**A search of crystals of space group Cmcm for a given volume per atom**

The target is a volume per atom of 12.993 Å³, within 0.900 Å³. The candidates are 11 crystals of space group Cmcm. They are calculated one after the other with PBEsol in VASP.

The following table gives the mean atomic mass, known in advance, for all candidates:

<table>
<tr><th>candidate</th><th>mean atomic mass (u)</th></tr>
<tr><td>AlSb</td><td>74</td></tr>
<tr><td>TaSbSe5</td><td>100</td></tr>
<tr><td>Fe2CoNi</td><td>57</td></tr>
<tr><td>NiCu2</td><td>62</td></tr>
<tr><td>SrBi2</td><td>169</td></tr>
<tr><td>WS3</td><td>70</td></tr>
<tr><td>Na2FeO4</td><td>24</td></tr>
<tr><td>NaAuO2</td><td>63</td></tr>
<tr><td>CaAgPO4</td><td>35</td></tr>
<tr><td>Al6Fe</td><td>31</td></tr>
<tr><td>SnPb2Se3</td><td>128</td></tr>
</table>

Earlier results for crystals of space group Cmcm show that a higher mean atomic mass mostly goes with a larger volume per atom. This guides the choice among these candidates. SnPb2Se3 is calculated first and gives 27.690 Å³. Too high. Next comes WS3, whose mean atomic mass is lower at 70 u. Its result is 25.677 Å³. The result is above the target, so we pick a crystal with a lower mean atomic mass. This is Al6Fe, with 31 u. It yields 14.754 Å³. A straight line through the last two results puts the target at a mean atomic mass of about 25 u. Of the remaining candidates, Na2FeO4 comes nearest, at 24 u. It gives 13.582 Å³. Its result meets the target of 12.993 Å³. This crystal is the answer.